A screen of crystals that contain palladium by maximum atomic spin moment

Which of 10 crystals that contain palladium reaches a maximum atomic spin moment of 2.0 μB, to within 0.1 μB? Candidates are calculated in turn with PBE in Quantum ESPRESSO. Earlier calculations give the density of states near the Fermi level of each candidate, listed in the table below.

| candidate | structure | DOS within 0.2 eV of the Fermi level (states/eV per atom) |
|---|---|---|
| Ni2PdPt | R3m | 1.53 |
| Ni2PdPt | Pmm2 | 1.76 |
| Ni2PdPt | P4/mmm | 1.51 |
| FePd | WC type | 0.99 |
| MnCoNi3Pd3 | Pmm2 | 1.11 |
| FePdAs | P-62m | 1.07 |
| MnFePd6 | Fm-3m | 0.80 |
| MnCuPd2 | Pmmm | 0.38 |
| Co2PdPt | Cmmm | 1.20 |
| MnFeNi5Pd | Amm2 | 0.69 |

Among crystals that contain palladium, a higher density of states near the Fermi level mostly goes with a smaller maximum atomic spin moment, according to earlier results. The search uses this trend to pick the next candidate.

The first candidate is FePdAs, with a maximum atomic spin moment of 2.8 μB. A value that is too high calls for a higher density of states near the Fermi level, so Ni2PdPt (P4/mmm), whose density of states near the Fermi level is 1.51 states/eV per atom, is calculated next, giving 0.8 μB. From a linear estimate, the target should correspond to a density of states near the Fermi level of about 1.25 states/eV per atom. Next is Co2PdPt, whose density of states near the Fermi level of 1.20 states/eV per atom is nearest to that, giving 1.9 μB. This crystal meets the target of 2.0 μB, so the search ends after three runs.